Goal: a lattice parameter a of 4.4189 Å for In2AsP (P3m1), within 0.0100 Å, by adjusting the share of As replaced by Sb. Calculations: PBE, the unnamed code. The only settings available for runs are 0, 33.3, 66.7 and 100 %.

First run: 100 %, result 4.4388 Å. Since the starting setting was already an extreme one and the result was too high, I could only move in one direction. The next run, with 33.3 %, gives 4.3348 Å. Between 33.3 % and 100 % lies the target, so 66.7 % is next: 4.3864 Å. Between 66.7 % and 100 % there is no further setting to try, and neither result is close enough to 4.4189 Å. The nearer of the two is 100 %, at 4.4388 Å. If the result changed linearly between them, the target would be reached near 87 %.

All runs mentioned so far, in the order I made them:

| share replaced (%) | a (Å) |
|---|---|
| 100 | 4.4388 |
| 33.3 | 4.3348 |
| 66.7 | 4.3864 |